Calculations at the PET-OMAD-S level in UPET were used to locate the pressure at which Si7Ge4C3 (Imm2) attains a volume per atom of 15.13 Å³, to within 0.06 Å³. Runs can be carried out only at 0, 2.5, 5 and 10 GPa, with no intermediate settings.

The first run, at 0 GPa, gives 15.77 Å³.

It is known that pressure lowers the volume per atom. As the value reached so far is too high, the search moves to the side this points to, where 5 GPa gives 15.16 Å³. The value is within the tolerance, which ends the search.